LDA calculations in SIESTA are used to find at which biaxial strain in the (100) plane the mean nearest-neighbour distance of Sr2ZnN2 (I4/mmm) equals 2.0937 Å, within 0.0030 Å. Calculations can be carried out only at the following settings: -2, -1, 0, +1 and +2 %.

Starting at +2 %, the result is 2.1257 Å. It is known that stretching a crystal usually moves its atoms apart. With the current value too high, the search moves to +1 %, and the run returns 2.1090 Å.

Next, a linear estimate through the last two runs gives about +0.1 %, so the run is made at 0 %, the nearest available. It gives 2.0927 Å. The search is complete, since this value is within the tolerance.